Finding the pressure that gives PtSi (Pnma) a target mean nearest-neighbour distance

We want the pressure at which PtSi (Pnma) has a mean nearest-neighbour distance of 2.4110 Å, to within 0.0010 Å. The runs use r2SCAN in VASP 6.6.1. The available settings are 0, 5, 10 and 20 GPa. There are no runs at any other setting.

At 0 GPa, the result is 2.4181 Å. We know that pressure usually brings the atoms closer together. With the current value too high, that points to 10 GPa, and the run there gives 2.4048 Å.

A linear estimate from the last two runs gives about 5.3 GPa. The closest available setting is 5 GPa, and it gives 2.4115 Å. That is within the tolerance, so the search stops here.